## Uniaxial stress of TiCoSi (Pnma) as a function of strain along [010] under uniaxial stress

The question is this. At what strain along [010] under uniaxial stress does the uniaxial stress of TiCoSi (Pnma) reach -3.0 GPa, within 0.6 GPa? We answer it with LDA calculations in SIESTA 5.4.2. Calculations can be run at -3, -1.5, +1.5 and +3 %, and at no other setting.

We start at -3 %. The result is -5.8 GPa.

So far the value is too low. Since more stretching needs more tensile stress, the search moves to -1.5 %. The result is -3.1 GPa. That is close enough to -3.0 GPa. The search stops after two runs.